### Tuning the density of InCuI4 (C2/m) through the pressure

Our aim is to find the pressure at which InCuI4 (C2/m) has a density of 6.9 g/cm³, within 0.1 g/cm³. To this end we carry out a series of r2SCAN+D3(BJ) calculations in GPAW. We should keep in mind that runs are possible only at 0, 2, 4 and 8 GPa.

At 0 GPa, the first calculation gives a value of 5.7 g/cm³. To correct a value that is too low, we use the fact that pressure raises the density. It points to 4 GPa as the next setting, for which we find 6.4 g/cm³. A linear estimate from the last two runs places the target near 6.9 GPa. The nearest setting we can use is 8 GPa, and there the calculation gives 6.9 g/cm³. Since this is within the tolerance of the target, the search ends at this point.

The table below collects all of the runs just described, listed in the order in which they were carried out.

```
pressure (GPa)  density (g/cm³)
0                           5.7
4                           6.4
8                           6.9
```